Finding the thickness of a film with (110) faces that gives MgCdSe2 (I-42d) the wanted electron affinity

We're searching for the thickness of a film with (110) faces that gives MgCdSe2 (I-42d) an electron affinity of 4.14 eV, plus or minus 0.04 eV, by running PBE in GPAW at several settings. Just so it's clear, the relaxation of the structures was done earlier, with PBEsol. The set of possible runs is limited to 4.2, 8.5, 12.7 and 17 Å.

We start at 17 Å and get 4.20 eV.
So the opening run was at the edge of the range, and it gave too high a value. There is no room to go further out, which means every remaining candidate is on one side. We take 12.7 Å next and get 4.11 eV.
That meets the target of 4.14 eV within the tolerance. The search took two runs in total.